In this example we want to find the biaxial strain in the (001) plane at which the volume per atom of Ba2I2O (Ibam) comes to 36.193 Å³, within 0.060 Å³. We answer this with calculations using PBE in Quantum ESPRESSO. Only -2.25, -1.5, -0.75 and 0 % are available as settings for the runs, and any answer must be chosen from among them.

At -1.5 %, the starting point of the search, the result is 36.599 Å³. Since the result so far is too high and since stretching a crystal usually gives it more volume, the sensible next step is -2.25 %. Running it gives 36.198 Å³. That result is close enough to the target, 36.193 Å³, and the search ends after two runs.